**Setting the biaxial strain in the (0001) plane to hit a target volume per atom for MgGeN2 (P3m1)**

I looked for the biaxial strain in the (0001) plane at which MgGeN2 (P3m1) has a volume per atom of 11.77 Å³, within 0.02 Å³. The runs used PBEsol in GPAW 26.7.0. Keep in mind that the settings are limited to -2.25, -1.5, -0.75 and 0 %.

The first run, at 0 %, gave 12.03 Å³.

We are too high at this point. It is known that stretching a crystal usually gives it more volume. That points to -0.75 %, which gives 11.90 Å³.

Drawing a straight line through the last two points gives about -1.50 %. The closest I could run was -1.5 %, which gave 11.76 Å³.

This lies within the tolerance of the target. The search took three runs.

The table below lists every run in order.

```json
[
  {"strain (%)": 0, "volume per atom (Å³)": 12.03},
  {"strain (%)": -0.75, "volume per atom (Å³)": 11.90},
  {"strain (%)": -1.5, "volume per atom (Å³)": 11.76}
]
```